# Adjusting the biaxial strain in the (111) plane to reach a wanted mean nearest-neighbour distance in RbF (rock salt)

Our target is a mean nearest-neighbour distance of 2.8257 Å for RbF (rock salt), with a tolerance of 0.0010 Å. The quantity to vary is the biaxial strain in the (111) plane. Calculations are done with PBEsol in Quantum ESPRESSO 7.5. The calculations are limited to the settings 0, +0.8, +1.6 and +2.4 %.

At +1.6 %, the calculation gives 2.8180 Å. We have a value that is too low. It is known that stretching a crystal usually moves its atoms apart. That points the search toward +2.4 %. With +2.4 % we obtain 2.8254 Å. That is close enough to 2.8257 Å. No further run is needed.